# Search for a target effective electron mass among crystals of four elements

We sought the crystal among 13 crystals of four elements whose effective electron mass is 0.36 mₑ, within 0.01 mₑ. The effective electron mass was calculated for one candidate at a time with r2SCAN in VASP. Structural relaxation was carried out earlier with a separate method, PBEsol. The table below lists the band gap of each candidate, taken from earlier calculations.

```
candidate	structure	band gap (eV)
Si2GeSnO8	C2	4.056
GaInSeS	Pm	1.140
Li2MgGeO4	C2/m	4.261
SrCaZr2O6	Fm-3m	3.900
LiSbSO	R3m	1.713
LuAl2BiO6	P4/mmm	2.963
Sr3HfSnO7	I4mm	3.809
NaLiAl2O4	C2/m	6.565
Zn2CdHgS4	P3m1	1.204
Sr2ZrSnO6	I4/m	4.813
LaYSc2O6	P-3m1	3.730
MgZnSn2O6	R3	2.622
ZrHfSn2O8	I-4	3.785
```

For crystals of four elements, earlier results indicate that the effective electron mass is mostly larger where the band gap is larger. The choice of candidates follows this trend.

MgZnSn2O6 was calculated first and gave an effective electron mass of 0.27 mₑ. With the result below the target, we turned to LaYSc2O6, whose band gap of 3.730 eV is larger. It yielded 0.93 mₑ. A linear estimate based on the last two results points to a band gap of about 2.773 eV. The next candidate was therefore LuAl2BiO6, at 2.963 eV, which gave 0.36 mₑ. The target was reached with LuAl2BiO6, at 0.36 mₑ.